At what strain along [010] under uniaxial stress does the volume per atom of BaZrHfPbO6 (Pmmm) come to 14.513 Å³, within 0.010 Å³? Calculations with r2SCAN in the unnamed code answer this. Results are available solely for -2, -1, 0, +1 and +2 %.

The first run, at 0 %, gives 14.488 Å³. With the current value too low, the search moves to +1 %, because stretching a crystal usually gives it more volume. This setting gives 14.554 Å³. No available setting reaches the target of 14.513 Å³. The neighbouring settings 0 % and +1 % give results on either side of it, but neither lies within the tolerance. The closest is 0 %, with 14.488 Å³, and a straight line between the two results reaches the target at about +0.4 %.